Which of the crystals of space group P3m1 has the wanted maximum zone-centre phonon frequency without LO shift

Which of these 11 crystals of space group P3m1 has a maximum zone-centre phonon frequency without LO shift of 725 cm⁻¹, within 20 cm⁻¹? To find out, we calculate the maximum zone-centre phonon frequency without LO shift candidate by candidate, with PET-MAD-S 1.6 in UPET 0.3.1. For every candidate the mean atomic mass is known in advance, as listed below.

```
candidate,mean atomic mass (u)
ZnHgS2,83
ZnSnAs2,83
AlGaB2N4,22
Al2GaBi3,125
MgCu5Se3S3,56
Si5Pb3,95
Ga2BP3,41
Cu4BrCl3,55
In2AsN,80
MgCdHgS3,72
ZrHfNbN3,67
```

Among crystals of space group P3m1, a higher mean atomic mass has mostly gone together with a lower maximum zone-centre phonon frequency without LO shift in earlier results. This helps us decide which candidate to try next.

The first candidate is Si5Pb3, and its maximum zone-centre phonon frequency without LO shift comes out as 499 cm⁻¹.

This is too low, so we turn to a crystal with a lower mean atomic mass: ZrHfNbN3, whose mean atomic mass is 67 u. It gives 522 cm⁻¹.

Since the value is too low, the next candidate should have a lower mean atomic mass. We take Cu4BrCl3, with 55 u, which gives 261 cm⁻¹.

Against our rule of thumb, Cu4BrCl3 takes us away from the target. Other factors besides the mean atomic mass must matter, and we proceed with the search. We are below the target, and a crystal with a lower mean atomic mass comes next: AlGaB2N4, at 22 u. Its result is 1225 cm⁻¹.

The last two results give a linear estimate. The target should lie at a mean atomic mass of about 39 u. Among those left, Ga2BP3 is closest at 41 u. It yields 720 cm⁻¹.

This crystal is the one we were looking for, so the search ends here.